## Matching a given volume per atom among crystals of space group Cm

Calculations with LDA in VASP are used to identify, among 16 crystals of space group Cm, a crystal with a volume per atom of 14.14 Å³, within 0.80 Å³. Candidates are taken one at a time.

The following table gives the known mean atomic mass of every candidate.

```
candidate      mean atomic mass (u)
CdH2O2                         29.3
In2Cd3GeO8                     54.8
Bi2Sb2Te2Se3S                 118.6
Ga2Cd3SnO8                     51.7
Hf3Nb3CrN7                     68.9
GaIn3N4                        58.8
Mg2Ti3SnO10                    29.4
LiSbSe2                        71.7
SiGePb2O6                      61.1
GaAlAs2                        61.6
LiAsSe2                        60.0
Zn4CdTe3Se2                    91.5
Cs2Ge2Br3Cl3                   75.7
Al3In3Sb5P                     88.8
ZnSn2SeS2                      74.3
ScGaN2                         35.7
```

In selecting candidates, use was made of the observation that crystals of space group Cm with a higher mean atomic mass mostly have a larger volume per atom, according to earlier results.

1. The first candidate is ZnSn2SeS2, with a calculated volume per atom of 22.64 Å³.
2. The result lies above the target, so Ga2Cd3SnO8, whose mean atomic mass is lower at 51.7 u, is calculated next. It yields 12.46 Å³.
3. A linear estimate based on the two most recent results suggests a mean atomic mass near 55.4 u. Calculated next is In2Cd3GeO8, the nearest remaining at 54.8 u, giving 13.17 Å³.
4. To raise the result, a candidate with a higher mean atomic mass is selected: LiAsSe2 (60.0 u), giving 19.87 Å³.
5. This result is too high, so a crystal with a lower mean atomic mass is taken next: GaIn3N4, with 58.8 u. It gives 14.04 Å³.

As the result lies within the tolerance, the search ended with this crystal.